**Which pressure gives Fe2Co2Ni (C2/m) the wanted lattice parameter c**

Runs with EAM in LAMMPS determine at which pressure the lattice parameter c of Fe2Co2Ni (C2/m) equals 6.043 Å, within 0.006 Å. We can run calculations only at 0, 2.5, 5 and 10 GPa.

We start at 0 GPa and obtain 6.164 Å. The value so far is too high. Since pressure usually shortens the lattice parameters, the search moves to 2.5 GPa, which gives 6.131 Å. The last two runs, joined by a straight line, point to roughly 9.2 GPa. At 10 GPa, the nearest available setting, the result is 6.047 Å. This lies within the tolerance of the target, so the search ends here.

The table below lists all runs described above in the order in which they were made.

```
pressure (GPa)  c (Å)
0               6.164
2.5             6.131
10              6.047
```